Task: find the biaxial strain in the (100) plane at which Ta2O5 (Cmmm) has a volume per atom of 14.147 Å³ (tolerance 0.030 Å³). Method: r2SCAN+rVV10, in the unnamed code. Restriction: the setting is limited to 0, +1.2, +2.4 and +3.6 %.

Run 1 (+1.2 %): 13.932 Å³. The value so far is too low. Since stretching a crystal usually gives it more volume, the next setting is +3.6 %, on the side this indicates. It gives 14.364 Å³. By a straight line through the last two points, the target lies at about +2.4 %. Next run at +2.4 %, the nearest possible setting, gives 14.148 Å³. The result lies within the tolerance around the target 14.147 Å³. The search stops after three runs.

The runs, in order of execution:

```
strain (%)  volume per atom (Å³)
1.2                       13.932
3.6                       14.364
2.4                       14.148
```